### Locating, among crystals of space group P1, a crystal of given minimum optical phonon frequency

The question here is which of 12 crystals of space group P1 has a minimum optical phonon frequency of 21 cm⁻¹, to within 4 cm⁻¹. I calculated the minimum optical phonon frequency of the candidates one after another with PET-OMat-S, using UPET. Earlier calculations provide the bulk modulus for each of the candidates. These values are collected in the table below.

```
candidate      bulk modulus (GPa)
Zn2HgSe3                    42.71
Li4SiGeS6                   33.87
Mg4ZrSi2SnN8               138.90
TlAgTeS                     37.19
AlGa3Sb2P6                  55.87
Mg4HfSi2SnN8               140.41
YSc2GaN4                   141.34
K2Li8NbVO10                 66.58
Mg3CdSi2Ge2N8              153.77
YSc2InN4                   167.94
CuAg2HgAs2S6                32.30
PtPb3P2                     50.14
```

Within crystals of space group P1, earlier calculations show that the minimum optical phonon frequency mostly rises together with the bulk modulus, such that a higher bulk modulus means a higher minimum optical phonon frequency. The search followed this trend.

I started the search with Zn2HgSe3, whose minimum optical phonon frequency came out as 26 cm⁻¹. With the result too high, I selected Li4SiGeS6, which has a lower bulk modulus of 33.87 GPa. It yielded 85 cm⁻¹. For Li4SiGeS6 the value moved away from the target rather than toward it. The bulk modulus therefore does not account for everything, but I kept using it as a guide. With the result too high, I selected CuAg2HgAs2S6, which has a lower bulk modulus of 32.30 GPa. It yielded 25 cm⁻¹. This agrees with 21 cm⁻¹ within the tolerance, so no further candidates needed to be examined.